The question is which of 11 crystals of space group P3m1 reaches a minimum optical phonon frequency of 186.47 cm⁻¹, to within 2.00 cm⁻¹. Each candidate is calculated separately with LDA, using SIESTA. The table below lists the mean nearest-neighbour distance for each candidate. These values come from earlier calculations.

| candidate | mean nearest-neighbour distance (Å) |
|---|---|
| GaAlN2 | 1.895 |
| W2Te3Se | 2.660 |
| MgZnPI | 2.414 |
| Zn4Hg2Te3Se3 | 2.508 |
| Ga2SiTe | 2.470 |
| GaSbAs2 | 2.525 |
| MgCdSe2 | 2.583 |
| ReMoSe2S2 | 2.427 |
| Re2SeS3 | 2.407 |
| LiGaS2 | 2.240 |
| Mg3Te2Se | 2.668 |

For crystals of space group P3m1, earlier results give a useful rule: when the mean nearest-neighbour distance is larger, the minimum optical phonon frequency is mostly lower. The choice below follows this rule.

Starting with ReMoSe2S2, we obtain 32.96 cm⁻¹. This is too low, so the next candidate should have a smaller mean nearest-neighbour distance. We take GaAlN2, whose mean nearest-neighbour distance is 1.895 Å. It gives 185.29 cm⁻¹. The result lies within the tolerance around the target, which makes this crystal the answer to the search.